Calculations with PBE in SIESTA are used to find the pressure at which the lattice parameter c of Si4Ge5Sn2C (Cm) comes to 6.8029 Å, within 0.0080 Å. The available runs cover 0, 2, 4 and 6 GPa and nothing in between.

Starting from 0 GPa, the calculation gives 6.9748 Å. The value so far is too high. Since pressure usually shortens the lattice parameters, the next setting to try is 4 GPa, which gives 6.8538 Å. The last two results, joined by a straight line, suggest about 5.7 GPa. At 6 GPa, the nearest setting on offer, the value is 6.8057 Å. With the target reached within the tolerance, no further runs are needed. In total the search took three runs.